In this exercise we ask at which biaxial strain in the (001) plane the band gap of PbTe (rock salt) reaches 1.085 eV, within 0.006 eV. We answer it with G0W0@PBEsol calculations in VASP. The atomic positions and cell shapes were taken from a relaxation with PBEsol. Keep in mind that results can be obtained for -2, -1, 0, +1 and +2 % only, so those are the settings we can check.

The first run, at +2 %, gives 1.097 eV. We began at one end of the range and got a value above the target. The search can only continue in one direction now. Trying 0 % gives 1.053 eV.

From the last two results, a straight line suggests about +1.5 %. So we try +1 %, the nearest available setting. The result is 1.083 eV. That is within the tolerance of the target, so no further runs are needed.